This search goes through 12 films with (11-20) faces that contain arsenic to find one with an electron affinity of 3.71 eV, within 0.04 eV. The electron affinity is calculated with HSE06 in VASP 6.6.1, one candidate at a time. These calculations start from structures that had already been relaxed with PBEsol. Here is the band gap of every candidate, taken from earlier calculations:

```
candidate             crystal structure                     film  band gap (eV)
CaCdAsBr(11-20)                   P-6m2                    9.6 Å          2.179
Mg5Si5Bi2As8(11-20)                   –  10 Å, Bi at the surface          0.729
Mg5Si5As8P2(11-20)                    –   10 Å, P at the surface          1.047
AlInAs2(11-20)                      R3m                    6.2 Å          0.915
AlGa2As3(11-20)                    P3m1                    4.0 Å          2.363
GaAlAs2(11-20)                     P3m1                   10.0 Å          1.952
In2AsP(11-20)                       R3m                    6.3 Å          1.035
In20Sb2As3P15(11-20)                  –  10 Å, Sb at the surface          1.530
In2SbAs(11-20)                     P3m1                    8.9 Å          1.572
GaInAs2(11-20)                      R3m                    4.2 Å          2.278
Ga3SbAsP(11-20)                    P3m1                    8.1 Å          1.478
In3As2P(11-20)                     P3m1                    8.5 Å          1.682
```

What do earlier results for films with (11-20) faces that contain arsenic tell us? Mostly, a larger band gap goes together with a smaller electron affinity, and we will let this guide the choice.

First on the list is CaCdAsBr(11-20), which gives an electron affinity of 2.72 eV.

That falls short, so the next candidate is In2AsP(11-20), with a smaller band gap of 1.035 eV. Its result is 4.37 eV.

From the last two results, a linear estimate points to a band gap of roughly 1.493 eV. We try Ga3SbAsP(11-20), whose band gap of 1.478 eV is nearest, and obtain 3.80 eV.

Using a straight line through the two latest results, the estimate is a band gap of about 1.548 eV. Of the candidates left, In20Sb2As3P15(11-20) (1.530 eV) is closest, and its result is 3.90 eV.

This time the rule of thumb did not hold: In20Sb2As3P15(11-20) took us further from the target. Clearly the band gap is not the only factor, so we go on. Because the result is too high, we choose In3As2P(11-20), whose band gap of 1.682 eV is larger. Its result is 3.74 eV.

Here we have found the crystal we wanted, after five runs.